A screen of crystals of three elements by density

Which of 14 crystals of three elements has a density of 4.396 g/cm³, within 0.300 g/cm³? The density is calculated for one candidate at a time. The calculations use PBEsol in VASP. The table below shows the known mean atomic mass of each candidate.

\begin{tabular}{lr}
\hline
candidate & mean atomic mass (u) \\
\hline
Zr2TiO6 (Immm) & 36 \\
NbSiC2 (R3m) & 36 \\
Al5GaN6 (Pm) & 24 \\
Sr2AuSb (Heusler) & 123 \\
AgGaS2 (I-42d) & 60 \\
P2SeO2 (I4/mmm) & 35 \\
YAlO3 (Cm) & 33 \\
Cd3Pd3Bi2 (Pm) & 134 \\
Ni2CuIr (Pmmm) & 93 \\
NbInNi2 (P4/mmm) & 81 \\
Cu4ICl3 (P-43m) & 61 \\
V2RuW (Heusler) & 97 \\
SiGe3C (R3m) & 52 \\
Co2NiPd (P4/mmm) & 71 \\
\hline
\end{tabular}

Among crystals of three elements, a higher mean atomic mass mostly goes with a higher density. Earlier results show this. We use it to pick the next candidate.

The first calculation is for Ni2CuIr. It gives a density of 13.288 g/cm³. This lies above the target. A lower mean atomic mass should help. YAlO3 is taken next, with a mean atomic mass of 33 u. The result is 4.389 g/cm³. That is close enough to 4.396 g/cm³. So this crystal is the answer. It took two runs.